## Screening of crystals that contain mercury for a specified longitudinal speed of sound

Among 14 crystals that contain mercury, a crystal with a longitudinal speed of sound of 3.648 km/s, within 0.030 km/s, was sought by calculating the longitudinal speed of sound of one candidate after another with PBEsol+D3(BJ) in SIESTA.

For each candidate, the mean nearest-neighbour distance had already been calculated. These values are as follows.

| candidate | structure | mean nearest-neighbour distance (Å) |
|---|---|---|
| Cd4HgSe5 | I-4m2 | 2.63 |
| Cu2HgSnSe4 | I-4 | 2.45 |
| Zn2HgTe2Se | I-4m2 | 2.59 |
| Mg2HgTe2Se | I-4m2 | 2.69 |
| HgTe | zinc blende | 2.81 |
| AlHgAsSe | R3m | 2.46 |
| HgTe | wurtzite | 2.80 |
| MgHg3Se2S2 | R3m | 2.55 |
| HgCdSe2 | P-4m2 | 2.61 |
| Cd2HgTe3 | P3m1 | 2.77 |
| HgS | zinc blende | 2.54 |
| Cd2HgSe3 | P3m1 | 2.60 |
| ZnHgSe2 | P-4m2 | 2.50 |
| Cd3HgSe2S2 | Pmm2 | 2.54 |

Among crystals that contain mercury, a larger mean nearest-neighbour distance has in earlier results mostly gone with a lower longitudinal speed of sound, which served as a guide in choosing the next candidate.

A calculation for Cd3HgSe2S2, the first candidate, yields 3.603 km/s. Too low a value calls for a smaller mean nearest-neighbour distance, so ZnHgSe2, with 2.50 Å, follows and gives 3.659 km/s. This crystal is therefore the one that was sought, and the search ended there.